### Searching crystals of space group Cm for a target band gap

Which of these 14 crystals of space group Cm has a band gap of 1.234 eV, within 0.070 eV? We calculate the band gap one candidate at a time with PBE in Quantum ESPRESSO 7.5. For each candidate, the formation energy is known from calculations done before. The values are:

```
candidate,formation energy (eV/atom)
WMoN2,-0.320
Al4Ga3InAs2P6,-0.462
FeCo2Pt,-0.049
AlGa5Bi6,0.037
MgZn5O6,-1.621
MgZrTa2O8,-2.882
Al4In3As6P,-0.379
AlGa4Sb2P3,-0.302
YSc2AlIn2N6,-0.960
TaNb2CN2,-0.875
GaInAs2,-0.270
Al3Ga3Bi2SbAs3,-0.182
Zn2Ga3InO8,-1.618
Al4Sb3P,-0.248
```

In earlier results for crystals of space group Cm, those with a higher formation energy have tended to show a smaller band gap, and we use that to choose the next candidate.

Starting with YSc2AlIn2N6, we get a band gap of 1.670 eV.

Too high. Going to a higher formation energy, we tried Al4Ga3InAs2P6 (-0.462 eV/atom) and got 1.261 eV.

This is the one we were looking for, found after two runs.